Our task is to find the strain along [110] under uniaxial stress at which LaAlO3 (cubic perovskite) has a band gap of 3.14 eV, within 0.02 eV. Calculations with LDA, run in Quantum ESPRESSO 7.5, will answer it. Only the settings 0, +1, +2 and +3 % are open to calculation, and no values in between can be tried.

We begin at 0 % and obtain 3.49 eV.
Starting at an end of the range gave a value that was too high. That leaves a single direction to search in, and the next choice is +2 %. It yields 3.26 eV.
A straight line through the last two runs reaches the target at about +3.0 %. The nearest setting available is +3 %, which gives 3.15 eV.
That is close enough to the target of 3.14 eV, so we stop.